Determination of the pressure at which CsCl (CsCl type) attains a specified elastic constant C11

The pressure at which the elastic constant C11 of CsCl (CsCl type) reaches 58 GPa, within 1 GPa, is sought. It is determined by calculations with PBEsol in VASP 6.6.1. No settings other than 0, 1.5, 3, 4.5 and 6 GPa are available for runs.

At 6 GPa, a value of 69 GPa is obtained. The first run was made at an extreme of the available settings, and the value obtained was too high. Only the settings on one side therefore remain, and 3 GPa is taken next. It gives 55 GPa. As the target is enclosed by the runs at 3 GPa and 6 GPa, the intermediate setting 4.5 GPa is chosen. It gives 62 GPa. No available setting gives a result within the tolerance. The target of 58 GPa lies between the results for 3 GPa and 4.5 GPa, which are neighbouring settings, but neither result is close enough. The closest is obtained at 3 GPa, with 55 GPa. A straight line between the two results reaches the target at about 3.6 GPa.